Which of the point defects in crystals that contain oxygen has the wanted change in volume per atom?

Among 10 point defects in crystals that contain oxygen, one with a change in volume per atom of 32.8 %, within 0.2 %, is wanted. The calculations are done with r2SCAN in the unnamed code, candidate by candidate. The distance to the site's neighbours of each candidate is known from earlier calculations and is listed below.

| candidate | crystal structure | defect | mean distance to neighbours (Å) |
|---|---|---|---|
| Ba2ZrSnO6 | Fm-3m | Sb-doped, cell of 40 atoms | 2.1130 |
| HfO2 | P4_2/nmc | Cr-doped, cell of 24 atoms | 1.8348 |
| LiH3C3N3ClO3 | R3m | Se-doped, cell of 56 atoms | 2.1554 |
| LaTa2AgO7 | I-4m2 | Nb-doped, cell of 44 atoms | 2.0100 |
| NbInO4 | P2/c | S-doped, cell of 24 atoms | 2.3896 |
| IrO2 | rutile | 3.12% C | 1.9172 |
| Al2O3 | R-3c | 16.7% Br | 2.6923 |
| Zn3TeO6 | R3 | 16.7% Fe | 2.0699 |
| Mg2ZnCdO4 | Pmm2 | Bi-doped, cell of 32 atoms | 2.4027 |
| Sr3Al2O6 | I4/mmm | S-doped, cell of 44 atoms | 2.2161 |

In earlier results for point defects in crystals that contain oxygen, the distance to the site's neighbours and the change in volume per atom mostly rise together, so a larger distance to the site's neighbours points to a larger change in volume per atom. This guides the choice. A first calculation for S-doped Sr3Al2O6 gives 3.8 %. The value falls short of the target, so we go to a larger distance to the site's neighbours. For Al2O3 with 16.7% Br (distance to the site's neighbours 2.6923 Å), the result is 32.8 %. This crystal is the one we were looking for, so the search ends after two runs.